Screening of crystals that contain lead by minimum direct gap

Search over 15 crystals that contain lead. Target minimum direct gap: 1.1 eV within 0.1 eV. Each candidate is a separate PBEsol calculation in VASP 6.6.1. Known formation energies from earlier calculations, listed by candidate:

| candidate | formation energy (eV/atom) |
|---|---|
| Hg3Pb2SeS4 (Imm2) | −0.203 |
| BePb3SeS3 (R3m) | −0.392 |
| HfTi2Pb3O9 (P4mm) | −2.485 |
| Sr2SnPbO6 (I4/m) | −2.065 |
| ZrAl2PbO6 (R32) | −2.665 |
| Cs2Pb2Br3Cl3 (P-4m2) | −1.467 |
| Cd5PbS6 (P3m1) | −0.553 |
| SrHfTiPbO6 (I-4) | −2.957 |
| Be4PbSe4S (Imm2) | −0.641 |
| BePbS2 (P3m1) | −0.553 |
| Li2GePbS4 (I-4) | −0.737 |
| BaTi2PbO6 (I4mm) | −2.817 |
| Ca2PbO4 (I4/mmm) | −1.989 |
| Sr2MoPbO6 (Fm-3m) | −2.152 |
| SnPb4TeS4 (R3m) | −0.488 |

Earlier results for crystals that contain lead show a trend. Those with a higher formation energy mostly have a smaller minimum direct gap. This guides the choice of the next candidate.

First: ZrAl2PbO6. Result: 2.8 eV.

The value is too high, so the search moves to a higher formation energy. Cd5PbS6 has −0.553 eV/atom, and its result is 1.2 eV.

This is the crystal the search was for. The search ends.